This entry tracks the search for the pressure that brings the lattice parameter a of GaBSbP (P3m1) to 3.739 Å, within 0.004 Å, using PET-OMAD-S calculations in UPET. The available runs cover 0, 1.5, 3 and 6 GPa, and nothing in between or beyond.

Starting at 6 GPa, we get 3.658 Å. The value so far is too low. Since pressure usually shortens the lattice parameters, the next setting to try is 1.5 GPa, which gives 3.714 Å. A linear estimate from the last two runs points to about -0.5 GPa. We use 0 GPa, the closest setting available, and get 3.736 Å. That is within the tolerance, so the search stops here.